## Determination of the pressure that sets the lattice parameter a of AlGa2In2P5 (R3m)

This search looks for the pressure that gives AlGa2In2P5 (R3m) a lattice parameter a of 4.008 Å, allowing 0.002 Å. All runs are done in MACE 0.3.16 with MACE-MPA-0. Only the settings 0, 0.5, 1 and 1.5 GPa are accessible to the calculations.

The first run, at 0 GPa, gives 4.028 Å.

The current value is too high. Since pressure usually shortens the lattice parameters, the next run moves to 0.5 GPa, which gives 4.020 Å.

The value approached the target but did not reach it. The next setting, 1.5 GPa, lies further on and gives 4.003 Å.

The last two runs define a straight line that meets the target at about 1.21 GPa. At 1 GPa, the nearest setting available, the result is 4.011 Å.

Final state of the search: no setting within the tolerance. The results for the neighbouring settings 1 GPa and 1.5 GPa enclose 4.008 Å. Of the two, 1 GPa comes closest, at 4.011 Å. The straight-line estimate for reaching the target is about 1.19 GPa.